Screening crystals of space group I-4m2 for a target minimum direct gap

We have 10 crystals of space group I-4m2. We want one with a minimum direct gap of 0.51 eV, give or take 0.10 eV. Each candidate is calculated in turn, using r2SCAN+rVV10 in VASP. Each candidate's mean nearest-neighbour distance is known from earlier calculations. The table lists them.

```
candidate  mean nearest-neighbour distance (Å)
AlB2PN2                                  1.772
Cd2HgTe3                                 2.826
Ti2CO2                                   1.883
Ge2CO2                                   1.843
Cd5TeSe4                                 2.671
ZrTiO4                                   1.983
MgCd2Te3                                 2.804
ZrTiGe2O8                                1.807
Si2CO2                                   1.709
Sn2CO2                                   2.034
```

Among crystals of space group I-4m2, a larger mean nearest-neighbour distance mostly goes with a smaller minimum direct gap. This guides our choice.

Our first calculation is for Cd5TeSe4. It gives 0.86 eV.

Too high, so the next pick has a larger mean nearest-neighbour distance. That is Cd2HgTe3, at 2.826 Å, and it comes out at 0.55 eV.

We have found the crystal we were looking for. The search is over.